Which share of Al replaced by Ni gives LaAlO3 (R-3c) a lattice parameter a of 5.369 Å within 0.001 Å? Runs with PBEsol in the unnamed code answer this. Runs are possible only at 0, 7.14, 12.5 and 25 %.

At 0 % the value is 5.353 Å. Since the first run, at an extreme setting, fell short, the remaining candidates all lie on one side. 12.5 % gives 5.364 Å. Still short of the target after a step the right way. At 25 %, further on, the result is 5.369 Å. The search is complete after three runs, as this result lies within tolerance.

All runs, in the order made:

| share replaced (%) | a (Å) |
|---|---|
| 0 | 5.353 |
| 12.5 | 5.364 |
| 25 | 5.369 |